Find the strain along [0001] under uniaxial stress at which AlIn2N3 (P-3m1) has a density of 7.546 g/cm³, within 0.010 g/cm³. The runs use PET-MAD-S 1.6 in UPET. Runs are possible only at -2.4, -1.2, 0, +1.2 and +2.4 %.

At 0 %, the first run gives 7.432 g/cm³. So far the result is too low, and stretching a crystal usually lowers its density. This points to -2.4 %, which gives 7.543 g/cm³. This is within the tolerance, and the search stops here, after two runs.